The aim is to establish, by PBEsol calculations in GPAW 26.7.0, the pressure at which the mean nearest-neighbour distance of SrTi2PbS6 (P4/mmm) equals 2.5300 Å to within 0.0010 Å. Calculations can only be run at the following settings: 0, 1, 2 and 3 GPa.

The first run, at 0 GPa, gives 2.5485 Å. The value so far is too high. Since pressure usually brings the atoms closer together, the next setting is 1 GPa, on the side this indicates. It gives 2.5388 Å. The last two runs, joined by a straight line, point to about 1.9 GPa. The run at 2 GPa, the nearest available, gives 2.5295 Å. The value falls within tolerance, which concludes the search after three runs.